For Cu4Pd (P4_2/m), we look for the biaxial strain in the (001) plane that brings the in-plane stress to 2.2 GPa, allowing a tolerance of 0.3 GPa. Each run is a PBEsol calculation in VASP. For this question, results are available only for -2.4, -1.2, +1.2 and +2.4 %.

At +1.2 %, the first calculation yields 1.6 GPa.
The result is too low. Physics helps with the next choice here: more stretching needs more tensile stress. Following this, we move to +2.4 %, which gives 2.4 GPa.
This value is close enough to the target, so the search is finished.